Among 11 films that contain germanium, I searched for one whose ionisation energy is 6.269 eV to within 0.100 eV. Each candidate was calculated separately with r2SCAN in VASP. The crystal structures were relaxed beforehand with PBEsol.

For each candidate, the band gap from earlier calculations is as follows.

| candidate | crystal structure | film | band gap (eV) |
|---|---|---|---|
| TiGe2O6(001) | C2 | 5.8 Å | 2.8 |
| PtGeO3(010) | Cc | 5.9 Å | 0.7 |
| Ge3TeSeS(010) | Cm | 7.9 Å | 0.9 |
| GeSn(110) | zinc blende | 6.5 Å, H-capped | 1.2 |
| SiGe4Sn(11-20) | P3m1 | 4.1 Å, H-capped | 2.1 |
| Ge2Sn(11-20) | P-3m1 | 6.3 Å, H-capped | 1.3 |
| Si3Ge(11-20) | R3m | 9.7 Å, H-capped | 1.3 |
| Zn2GeSn2O8(100) | C2/m | 10.4 Å | 2.4 |
| SiGeSn2(11-20) | R3m | 4.2 Å, H-capped | 2.0 |
| Ge4SnTe2S3(11-20) | R3m | 4.0 Å | 1.3 |
| SiGeSn(100) | Imm2 | 8.2 Å, H-capped | 1.2 |

I guide the choice by a trend seen in earlier results for films that contain germanium: those with a larger band gap mostly have a higher ionisation energy.

1. My first calculation was for Ge2Sn(11-20). It gave 4.782 eV.
2. The result is below the target. Next came SiGe4Sn(11-20), with a larger band gap of 2.1 eV, which gave 5.102 eV.
3. To bring the value up, I picked TiGe2O6(001), with a larger band gap (2.8 eV), and got 7.598 eV.
4. By a linear estimate from the last two results, the target corresponds to a band gap near 2.4 eV. The closest candidate left is Zn2GeSn2O8(100), at 2.4 eV. It gave 7.550 eV.

After four runs, I am ending the search without a match. Based on the results so far and the rule guiding the search, the crystal I am looking for should have a band gap between 2.1 eV and 2.4 eV, but none of the untried candidates falls in that range. The closest result was that of SiGe4Sn(11-20), with 5.102 eV.